The task in this entry is to find, among 10 crystals that contain zirconium, one whose formation energy is −1.097 eV/atom within 0.080 eV/atom. Each candidate is calculated separately with SevenNet-l3i5 in SevenNet 0.13.0. I list the mean nearest-neighbour distance of each candidate as found in earlier calculations.

<table>
<tr><th>candidate</th><th>mean nearest-neighbour distance (Å)</th></tr>
<tr><td>BaSrZr2O6 (Imm2)</td><td>2.23</td></tr>
<tr><td>Zr3NbO8 (Pmmm)</td><td>2.21</td></tr>
<tr><td>Zr3C2 (R-3c)</td><td>2.33</td></tr>
<tr><td>KLaZr2O6 (Amm2)</td><td>2.20</td></tr>
<tr><td>Na2CaZrS4 (Pc)</td><td>2.63</td></tr>
<tr><td>LiLaZrHfO6 (I-4)</td><td>2.17</td></tr>
<tr><td>PbZrO3 (cubic perovskite)</td><td>2.28</td></tr>
<tr><td>Zr3HfSe8 (I-42m)</td><td>2.70</td></tr>
<tr><td>Zr5TiN6 (P-3m1)</td><td>2.27</td></tr>
<tr><td>Zr2CN (P-6m2)</td><td>2.32</td></tr>
</table>

Earlier results for crystals that contain zirconium show that those with a larger mean nearest-neighbour distance mostly have a higher formation energy, and I use this to guide the choice.

1. A first calculation, for KLaZr2O6, gives a formation energy of −3.144 eV/atom.
2. The result stays under the target, so the next candidate should have a larger mean nearest-neighbour distance. For Na2CaZrS4, with 2.63 Å, I get −1.536 eV/atom.
3. Too low. I therefore pick Zr3HfSe8, whose mean nearest-neighbour distance is larger at 2.70 Å, and obtain −1.093 eV/atom.

This crystal fits −1.097 eV/atom, and it ends the search after three runs.